Among 11 crystals of four elements, we look for one with a Debye temperature of 182.3 K, within 20.0 K. The Debye temperature is calculated for one candidate at a time with PBEsol in the unnamed plane-wave code. Earlier calculations already provide the mean nearest-neighbour distance of each candidate, as listed below.

```
candidate,structure,mean nearest-neighbour distance (Å)
ZrTiSi2Ge2,F222,2.628
Sr2HfPbO6,Fm-3m,2.229
Zn2GeSnAs4,I-4,2.461
ZnAg2GeTe4,I-4,2.652
MgCdSeS,Pmm2,2.505
SiGeSn2O8,I-4m2,1.761
Mg2GaAgTe4,I-42m,2.685
ZnCdC2N4,R-3m,1.490
LiBiPCl,Pmn2_1,2.550
NbWSi2Ge2,Cmmm,2.666
InAu2SnSb,P3m1,2.800
```

Earlier results for crystals of four elements show that those with a larger mean nearest-neighbour distance mostly have a lower Debye temperature. This trend guides the choice among the candidates.

1. The calculation for MgCdSeS, the first candidate, gives 228.2 K.
2. Too high, so we move to a larger mean nearest-neighbour distance. The choice is ZrTiSi2Ge2, whose mean nearest-neighbour distance is 2.628 Å, and its result is 537.6 K.
3. The rule of thumb does not hold for ZrTiSi2Ge2, whose result moved away from the target. Other things besides the mean nearest-neighbour distance matter, so the search continues. To bring the value down toward the target, we take InAu2SnSb, with a larger mean nearest-neighbour distance of 2.800 Å. Its result is 93.6 K.
4. A linear estimate from the two latest results suggests a mean nearest-neighbour distance of roughly 2.766 Å. Among those not yet tried, Mg2GaAgTe4 is nearest, with 2.685 Å. Its result is 178.5 K.

The value now falls within the accepted range around the target, so this is the crystal the search was after.